The question here is at which strain along [100] under uniaxial stress the volume per atom of Zn2Pb3Te4Se (C2/m) reaches 32.519 Å³, within 0.020 Å³. Calculations with PET-MAD-S 1.6 in UPET are used to answer it. Only the settings -0.8, 0, +0.8 and +1.6 % can be used for the calculations.

We start at -0.8 %, which gives 32.252 Å³.

The value so far is too low. Since stretching a crystal usually gives it more volume, the next run moves to 0 %, which gives 32.387 Å³.

From the last two runs, a linear estimate places the target near +0.78 %. The run at +0.8 %, the nearest available setting, gives 32.519 Å³.

This is within the tolerance, so the search ends here after three runs.